This search asks which of 16 crystals that contain palladium has a density of 8.3 g/cm³, within 0.3 g/cm³. We calculate the density with PET-OMat-S in UPET, one candidate at a time.

We already know the mean atomic mass of every candidate, as the following table shows.

```
candidate,structure,mean atomic mass (u)
NiPd2PtGe4,Pm,94.64
CaPd2As2,I4/mmm,80.55
Pd4Si3Ge,Pm,72.82
NiPd2PtSi2Ge2,Pm,83.51
Cu2PdSn,P-6m2,88.06
V4Pd5Pt3,C2,110.09
InPd4Bi,P-6m2,124.91
PdIr,R-3m,149.32
EuPd2As2,P4/mmm,102.93
Mn3Pd3AsP2,P-62m,68.99
CoNi3Pd2,Amm2,74.64
MnFe2Pd7Pt2,Pmm2,108.48
Co2Pd2Te2SeS,P3m1,87.12
AuPd,WC type,151.69
Ag2PdSn,Pmn2_1,110.22
LiY3Cd2Pd2,R-3m,88.91
```

This trend holds for crystals that contain palladium in earlier results: as the mean atomic mass gets higher, the density mostly gets higher. It guides which candidate comes next.

1. The first candidate is EuPd2As2, with a density of 8.7 g/cm³.
2. To bring the value down, the next candidate is NiPd2PtGe4, with a lower mean atomic mass of 94.64 u. It gives 9.8 g/cm³.
3. The rule of thumb fails for NiPd2PtGe4, whose result moves away from the target. Other factors besides the mean atomic mass matter. Since the value is too high, we move to a lower mean atomic mass and calculate CaPd2As2 (80.55 u), which yields 6.9 g/cm³.
4. A linear estimate through the last two results gives a mean atomic mass of about 87.35 u for the target. Co2Pd2Te2SeS, at 87.12 u, comes closest among those left and yields 8.1 g/cm³.

This is the crystal the search looks for, so the search stops.